## Co2RhRu (P3m1): the biaxial strain in the (0001) plane required for a prescribed in-plane stress

The aim was to find the biaxial strain in the (0001) plane that brings the in-plane stress of Co2RhRu (P3m1) to -11.1 GPa, within a tolerance of 0.9 GPa, on the basis of LDA calculations carried out in SIESTA. Runs can be carried out only at -1.5, -0.75, +0.75 and +1.5 %, with no intermediate settings.

We began at +0.75 %, which yields 3.8 GPa.

So far the value is too high. It is known that more stretching needs more tensile stress, and the search therefore continues with -1.5 %, for which we obtain -10.5 GPa. This value is within the tolerance, so the search ends after two runs.